# Searching crystals with the zinc-blende structure for a chosen Young's modulus

The search covers 12 crystals with the zinc-blende structure, looking for one with a Young's modulus of 341 GPa, within 7 GPa. Each candidate is calculated separately with PBE in VASP 6.6.1. Each candidate's mean nearest-neighbour distance has been calculated before. The values are as follows.

| candidate | mean nearest-neighbour distance (Å) |
|---|---|
| BeS | 2.11 |
| HgO | 2.30 |
| BSb | 2.29 |
| YN | 2.28 |
| ZnSe | 2.49 |
| CdO | 2.23 |
| AlAs | 2.48 |
| ZnO | 2.00 |
| LuS | 2.58 |
| GaBi | 2.79 |
| GeC | 1.99 |
| TiAs | 2.50 |

Among crystals with the zinc-blende structure, a larger mean nearest-neighbour distance has mostly gone with a lower Young's modulus in earlier results, and the search uses this to pick candidates. We begin with BSb. Its Young's modulus comes out as 196 GPa. The value is below the target, so the next choice is GeC, with a smaller mean nearest-neighbour distance of 1.99 Å, and it gives 343 GPa. This is the crystal the search was looking for, found after two runs.